Question: which of the 9 crystals of space group P1 has an effective electron mass of 0.18 mₑ, within 0.04 mₑ? I calculate the effective electron mass with r2SCAN+D3(BJ) in VASP 6.6.1, one candidate at a time.

For each candidate the minimum direct gap is already known from earlier calculations, as follows.

```
candidate  minimum direct gap (eV)
P8TeSe11                       1.8
P8Se11S                        2.1
H2SO3                          6.0
H2SeO3                         5.1
Se5S                           1.5
TeH2O3                         4.2
Be4I5Br3                       4.9
In4SeS3                        1.9
AlIn2Se3                       1.4
```

Among crystals of space group P1, a larger minimum direct gap has mostly gone with a larger effective electron mass in earlier results, so I let the minimum direct gap guide my choice.

I begin with TeH2O3 and get 0.83 mₑ. Since the value is too high, I pick Se5S, whose minimum direct gap is smaller at 1.5 eV. Result: 0.27 mₑ. Too high. I switch to a smaller minimum direct gap, choosing AlIn2Se3 at 1.4 eV: 0.16 mₑ. This is the crystal sought. Search finished after three runs.